This section determines the pressure for which GeBiSbS4 (I-4m2) attains a lattice parameter a of 5.30 Å, to within 0.01 Å, using LDA calculations in CP2K 2026.2. It should be kept in mind that the runs are restricted to the settings 0, 2, 4, 6 and 8 GPa.

Starting at 0 GPa, the calculation returns 5.46 Å.

Pressure usually shortens the lattice parameters, as is known from physics. With the current value too high, this fixes the side on which the next setting lies, and 4 GPa was therefore run. Its result was 5.37 Å.

Drawing a straight line through the last two runs places the target near 7.1 GPa. The closest setting that can be used is 8 GPa, and there the result is 5.30 Å.

This result lies close enough to the target, so no further runs are needed.